The task was to find the strain along [0001] under uniaxial stress that brought the volume per atom of TiAl10W (P312) to 15.454 Å³, within 0.010 Å³. Calculations were done with PBEsol in VASP. The search was limited to the settings for which runs were possible, namely -3, -2, -1 and 0 %.

Starting at -3 %, we obtained 15.331 Å³. So far the value had been too low. As stretching a crystal usually gives it more volume, the search continued at -2 %, where the result was 15.387 Å³. From a straight line through the last two points, the target lay at about -0.8 %. The run at -1 %, the nearest setting, gave 15.457 Å³. That result lay close enough to the target of 15.454 Å³, so no further runs were made.